Finding the biaxial strain in the (001) plane at which ZrTiW2Si4 (Pm) reaches the wanted mean nearest-neighbour distance

Using PBE in GPAW, we search for the biaxial strain in the (001) plane at which the mean nearest-neighbour distance of ZrTiW2Si4 (Pm) equals 2.50 Å within 0.01 Å. At present, runs can be done only at -1.5, -0.75, 0, +0.75 and +1.5 %.

We start at 0 % and obtain 2.53 Å.

So far the result is too high, and stretching a crystal usually moves its atoms apart. The search therefore moves to −1.5 %, giving 2.50 Å.

That lies within tolerance of the target of 2.50 Å. The search ends after two runs.